## A target effective hole mass among crystals of space group Pmm2

Target: an effective hole mass of 0.221 mₑ, within 0.010 mₑ, among 9 crystals of space group Pmm2. Candidates are computed in turn with r2SCAN in VASP.

Each candidate's minimum direct gap, taken from earlier calculations:

```
candidate,minimum direct gap (eV)
Mg2Cd2Te3S,1.625
AlCuSeS,1.563
Al2SbAs,1.292
In3As2P,0.350
Mg2Zn2Te3S,1.694
YSc3Al2N6,0.896
Al5GaAs6,1.772
Mg2Hg2Te3S,0.765
Cd4Te3Se,0.975
```

Among crystals of space group Pmm2, those whose minimum direct gap is larger have mostly shown a larger effective hole mass in earlier results. The search uses this as a guide. The search starts with Al2SbAs, which gives 0.235 mₑ. This is too high. The next candidate should have a smaller minimum direct gap. Cd4Te3Se, at 0.975 eV, gives 0.219 mₑ. With 0.219 mₑ, Cd4Te3Se meets the target of 0.221 mₑ after two runs.